At what biaxial strain in the (0001) plane does the in-plane stress of FePd (NiAs type) come to 3.099 GPa within 0.700 GPa? I determined this with PBEsol calculations in VASP 6.6.1. The available runs cover -2, -1, +1 and +2 % and nothing in between.

The first run, at -1 %, gives -3.870 GPa. At this point the value was too low, and it is known that more stretching needs more tensile stress. Following that, I tried +1 %, which gave 3.501 GPa.

That is close enough, so no further runs were needed. An interpolation between the runs puts exactly 3.099 GPa at about +0.89 %.